Among 13 crystals of four elements, a crystal with a density of 6.5 g/cm³, within 0.2 g/cm³, is sought. Candidates are calculated one after the other with PBE in VASP.

For all candidates, the mean atomic mass is known in advance. The values are given in the following table.

\begin{tabular}{lrr}
\hline
candidate & structure & mean atomic mass (u) \\
\hline
Cu2SeSO8 & Amm2 & 31 \\
SnPb2TeSe2 & Immm & 136 \\
SrZnAlSi2 & P3m1 & 47 \\
NaScTi2O6 & I-42m & 26 \\
KTi2BiSe6 & P4/mmm & 82 \\
K2ZrAl2O6 & R-3m & 29 \\
Rb3K3Ag2O2 & P-4m2 & 62 \\
Sr3HfTi2O9 & P-3m1 & 45 \\
Co2Ru4WMo & P-6m2 & 100 \\
TiTaNbC3 & P3m1 & 60 \\
CdHg6Te5Se2 & R3m & 151 \\
ZnGaAgAs2 & P2/m & 79 \\
HfTiV4H8 & I-4 & 31 \\
\hline
\end{tabular}

Among crystals of four elements, a higher mean atomic mass has mostly been found together with a higher density in earlier results. The choice of the next candidate is guided by this.

A first calculation was made for K2ZrAl2O6, giving 3.0 g/cm³. Since the result was too low, ZnGaAgAs2 was chosen next for its higher mean atomic mass of 79 u. A value of 6.4 g/cm³ was obtained. This is the crystal that was looked for, and no further candidates are examined. In total, two runs were required.